We want to know at which biaxial strain in the (100) plane the minimum direct gap of Al5Ga2As7 (C2) comes to 1.06 eV, give or take 0.03 eV. The calculations were done with PBE in CP2K. I should mention that the geometries were relaxed with PBEsol before these calculations were done. Keep in mind that we can run it at -3, -1.5, 0, +1.5 and +3 %, and at no other setting.

The first run, at -3 %, gave 1.63 eV. Next comes -1.5 %, with a result of 1.59 eV. The reason for this choice is that the first run, at an end of the available settings, gave a value that was too high, which leaves only one side open. The result moved towards the target but didn't reach it, so I went on to 0 %, which gave 1.53 eV. The direction was right, but the step was too small. The next run, at +1.5 %, gave 1.30 eV. The linear estimate from the two latest runs is about +3.1 %. At +3 %, the nearest setting available, the result was 1.06 eV. This result is close enough to 1.06 eV, so no further runs are needed. The search took five runs in total.